We look for an electron affinity of 2.31 eV, within 0.20 eV, among 14 single layers. Each candidate is calculated in turn with LDA in SIESTA 5.4.2. Structural relaxation was done first, with rev-vdW-DF2, and the calculations here were run on the resulting structures. For each candidate, the band gap is already available from earlier work. The table lists them.

```
candidate,band gap (eV)
NiCl2,0.749
GeSnPI,1.035
NiPO3,0.457
GeBi2Te4,1.004
WO2F2,2.219
GeSnSb4Te8,0.565
CaCl2,5.576
MoTe2,1.117
MoSe2,1.525
GaBi2SbTe6,0.263
CrCl3,1.562
WMoTe4,1.113
InB2N3,3.356
MoS2,1.750
```

Earlier results for single layers show that those with a larger band gap mostly have a smaller electron affinity. This guides the choice of the next candidate. First calculated: GaBi2SbTe6, giving 5.02 eV. Above the target. Next is InB2N3, with a band gap of 3.356 eV, which is larger. The calculation gives 2.29 eV. After two runs, InB2N3 meets the target of 2.31 eV with 2.29 eV.